**Tuning Ga2SbP (R3m) to a chosen mean nearest-neighbour distance by varying the biaxial strain in the (0001) plane**

The question here is at which biaxial strain in the (0001) plane the mean nearest-neighbour distance of Ga2SbP (R3m) reaches 2.4033 Å, within 0.0010 Å. We answer it with PBEsol calculations in VASP. Runs can be done at -3, -2, -1 and 0 %, but not at any setting in between or beyond.

The search begins at 0 %, with a result of 2.4302 Å. So far the value is too high. Since stretching a crystal usually moves its atoms apart, the next setting to try is -2 %, which gives 2.4122 Å.

A linear estimate from the last two runs points to about -3.0 %. We use -3 %, the nearest setting we can run, and obtain 2.4035 Å. That falls close enough to 2.4033 Å, and the search is done.